I searched 10 crystals of space group P-4m2 for a mean nearest-neighbour distance of 2.3946 Å, allowing 0.0200 Å either way, calculating one candidate at a time with r2SCAN+D4 in VASP.

I already had the mean atomic mass of each candidate. The list follows.

```
candidate	mean atomic mass (u)
GaAlSb2	85.06
GaInAs2	83.60
CdHgS2	94.28
MgCl2	31.74
MgHgCl4	61.12
In2PN	68.66
GaBAs2	57.59
MgHgTe2	120.02
MgHgS2	72.25
Ga2AsN	57.09
```

For crystals of space group P-4m2, the earlier data suggest a pattern: the mean atomic mass and the mean nearest-neighbour distance mostly rise together. So when I needed a larger mean nearest-neighbour distance, I looked at candidates with a higher mean atomic mass.

1. The search began with GaInAs2, which gave a mean nearest-neighbour distance of 2.5084 Å.
2. That is too high, so I moved to a crystal with a lower mean atomic mass: In2PN, at 68.66 u. It gave 2.2964 Å.
3. From a linear estimate through the last two results, the target lies near a mean atomic mass of 75.58 u. The closest remaining candidate is MgHgS2, at 72.25 u. It gave 2.4697 Å.

After three runs, I stopped the search without a match. Judging from the results so far and the rule that guided the search, the wanted crystal should have a mean atomic mass between 68.66 u and 72.25 u, but none of the untried candidates lies in that range. The closest result was that of MgHgS2, at 2.4697 Å.